### Which of the crystals of four elements has the wanted effective hole mass

The task is to find, among 11 crystals of four elements, one with an effective hole mass of 0.33 mₑ within 0.07 mₑ. Each candidate is calculated in turn with r2SCAN in VASP.

Earlier calculations give the following values of minimum direct gap for the candidates.

| candidate | structure | minimum direct gap (eV) |
|---|---|---|
| Ag2WSnO6 | R-3 | 2.40 |
| Hf2Si2SO7 | Cm | 4.24 |
| SrAgSCl | P4/nmm | 1.67 |
| GaB2PN2 | I-4m2 | 1.20 |
| Al2Ga2InAs5 | Cm | 1.28 |
| Mg3Zn2CdO6 | P3m1 | 1.42 |
| Zr2HfTiO8 | Cmm2 | 3.05 |
| ThHfSi2O8 | I-4m2 | 5.49 |
| ScAlIn2O6 | R3 | 3.23 |
| Cd4Hg2SeS5 | P3m1 | 0.32 |
| Sc2AlInN4 | Cmmm | 1.34 |

Earlier results for crystals of four elements show that those with a larger minimum direct gap mostly have a larger effective hole mass. This guides the choice of the next candidate. The first candidate is SrAgSCl, with an effective hole mass of 0.98 mₑ. Too high. Next is GaB2PN2, chosen for its smaller minimum direct gap of 1.20 eV, and it gives 0.34 mₑ. Match found. The search is complete after two runs.